The question is which thickness of a film with (11-20) faces gives Li2HCl (R-3m) an ionisation energy of 5.00 eV, with a tolerance of 0.02 eV. Runs with PBEsol in GPAW settle it. We can run the calculation only at 5, 8.3, 11.6 and 15 Å.

We start the search at 11.6 Å, which gives 5.34 eV. We are above the target but cannot yet tell which way to move, so we calculate at 15 Å as well. This gives 5.43 eV. Moving the wrong way on the last step, we switch to 8.3 Å, on the other side, and find 5.22 eV. The direction is correct, yet the step falls short. The next run, at 5 Å, lies further on and yields 5.00 eV. The result is close enough to the target of 5.00 eV, so no further run is needed.